## The volume per atom of Zn2TeS (P3m1) as a function of pressure

We look for the pressure at which the volume per atom of Zn2TeS (P3m1) reaches 23.4 Å³, within 0.1 Å³, using PET-MAD-S 1.6 in UPET. Runs can only be done at 0, 0.5, 1 and 1.5 GPa.

Starting at 0 GPa, the calculation yields 24.0 Å³. The value so far is too high. Since pressure lowers the volume per atom, the next run uses 0.5 GPa, which gives 23.8 Å³.

Drawing a straight line through the last two points puts the target near 1.50 GPa. We run the closest available setting, 1.5 GPa, and get 23.4 Å³. Since this falls within the tolerance, no further run is needed.

Below is every run from this study, in chronological order.

| pressure (GPa) | volume per atom (Å³) |
|---|---|
| 0 | 24.0 |
| 0.5 | 23.8 |
| 1.5 | 23.4 |